This search goes through 10 crystals that contain strontium for a mean nearest-neighbour distance of 2.6881 Å, within 0.0300 Å. PBEsol calculations in VASP treat one candidate at a time. Known mean atomic mass of the candidates:

| candidate | structure | mean atomic mass (u) |
|---|---|---|
| SrHfSe3 | P4mm | 101 |
| SrSn4 | Cmcm | 112 |
| Sr2Y2P2C | P-6m2 | 61 |
| SrHfPb2O6 | Fm-3m | 78 |
| SrSnSe3 | P6_3/mmc | 89 |
| Sr2SbF | P4/mmm | 79 |
| BaSrSi2N4 | Cmc2_1 | 42 |
| SrCaZr2O6 | Pmm2 | 41 |
| SrTiO3 | R3m | 37 |
| Ba3SrCu4O8 | Cm | 55 |

Earlier results for crystals that contain strontium suggest that a higher mean atomic mass usually comes with a larger mean nearest-neighbour distance. The search uses this.

Starting with SrHfPb2O6 gives 2.2590 Å.

That is too low, so the next candidate has a higher mean atomic mass: SrHfSe3, at 101 u. It gives 2.6681 Å.

The result lies within the tolerance, so this is the crystal being sought.